### Tuning the volume per atom of NaI (rock salt) by strain along [111] under uniaxial stress

Objective: find the strain along [111] under uniaxial stress at which the volume per atom of NaI (rock salt) reaches 32.410 Å³ within 0.020 Å³. Each run is a PBEsol calculation in Quantum ESPRESSO. Runs are available only at the following settings: -4.5, -3, -1.5 and 0 %.

Run 1, at -1.5 %: 32.560 Å³. As stretching a crystal usually gives it more volume, a value that is too high indicates on which side to continue. The next run uses -4.5 % and yields 32.251 Å³.

The last two results, joined by a straight line, put the target near -3.0 %. The run is made at -3 %, the closest available setting, and gives 32.398 Å³. This value lies within the tolerance around the target of 32.410 Å³, so the search stops here.